This search looked for a crystal among 11 crystals that contain gallium whose band gap was 1.7 eV to within 0.1 eV. Each candidate was calculated separately with HSE06 in VASP. All structures used here had been relaxed beforehand with PBEsol.

The table below gives the known mean atomic mass of each candidate.

| candidate | structure | mean atomic mass (u) |
|---|---|---|
| GaInO3 | P6_3/mmc | 46.51 |
| AlGa2InP4 | Pm | 50.64 |
| YGa5Co | P4/mmm | 70.92 |
| Sc4Al2GaInN8 | Cmmm | 33.15 |
| AlGa2As3 | Imm2 | 65.20 |
| Al3Ga2In3As6P2 | Pm | 67.27 |
| YSc2Ga3N6 | Cm | 39.34 |
| GaAg2BTeSe3 | P1 | 82.60 |
| GaN | NiAs type | 41.87 |
| Al2GaP3 | Cm | 36.10 |
| GaCuSi2O6 | C2/c | 28.54 |

Earlier results for crystals that contain gallium showed that those with a higher mean atomic mass mostly had a smaller band gap. This guided the choice of candidates. The first candidate was AlGa2InP4, with a band gap of 2.0 eV. The value was too high. The search moved to a higher mean atomic mass with AlGa2As3 (65.20 u), which gave 1.9 eV. To bring the value down toward the target, Al3Ga2In3As6P2 was taken next for its higher mean atomic mass of 67.27 u. The result was 1.7 eV. This crystal was within the tolerance of the target, and the search ended after three runs.